It was to be determined which of 15 crystals of four elements has a density of 6.486 g/cm³ within 0.200 g/cm³. Candidates were calculated one after the other using MACE at the MACE-MPA-0 level. The mean atomic mass, already known for each candidate, is listed in the following table.

| candidate | structure | mean atomic mass (u) |
|---|---|---|
| Zr4HfTiN6 | Pm | 56.27 |
| Ta4Co2WMo | P4/nmm | 140.18 |
| Cr4InAuSe8 | F-43m | 82.25 |
| YTi2CoH6 | Amm2 | 24.96 |
| PtSnSe2S2 | Imm2 | 89.31 |
| Si5Ge2SnC4 | R3 | 37.70 |
| LaSc2BiO6 | I-42m | 53.38 |
| Zr2AuBiO6 | P4/mmm | 68.44 |
| Al4NiCu2Pt | P4/mmm | 61.10 |
| AlGa7C2O8 | P1 | 37.06 |
| Y3Al3Ga2N8 | Pm | 37.45 |
| Mg2SiSnN4 | Ama2 | 31.43 |
| ZrHf2SiO8 | Cmm2 | 50.36 |
| BaTiAl2O6 | R-3 | 33.52 |
| ZrMnInAu | P4mm | 114.49 |

The selection is guided by earlier results for crystals of four elements, in which a higher mean atomic mass mostly went with a higher density. YTi2CoH6 was calculated first, yielding a density of 4.820 g/cm³. A result below the target was obtained, so Si5Ge2SnC4 was selected, having a higher mean atomic mass of 37.70 u. The calculation gave 4.275 g/cm³. Contrary to the rule of thumb, the result for Si5Ge2SnC4 departed from the target. The mean atomic mass alone is thus insufficient as a guide, and the search was continued. Since the last result was too low, a candidate with a higher mean atomic mass was taken. For Al4NiCu2Pt (61.10 u), 7.701 g/cm³ was obtained. A linear estimate from the last two results placed the target at a mean atomic mass of about 52.80 u. The nearest candidate left was LaSc2BiO6 (53.38 u), which gave 6.592 g/cm³. The target of 6.486 g/cm³ is thus met within the tolerance, and the search is concluded after four runs.